## Finding the strain along [0001] under uniaxial stress that gives Ti3Nb2CN4 (R3m) a chosen density

At which strain along [0001] under uniaxial stress does the density of Ti3Nb2CN4 (R3m) come to 6.687 g/cm³, within 0.004 g/cm³? This is answered with PET-OMAD-S in UPET. Runs are available only at -2, -1, 0, +1 and +2 %.

The search starts at 0 %. This gives 6.668 g/cm³.

The next run uses -1 % and gives 6.687 g/cm³. This choice follows from the last result, which was too low, and from the fact that stretching a crystal usually lowers its density. That is within the tolerance, so no further run is needed.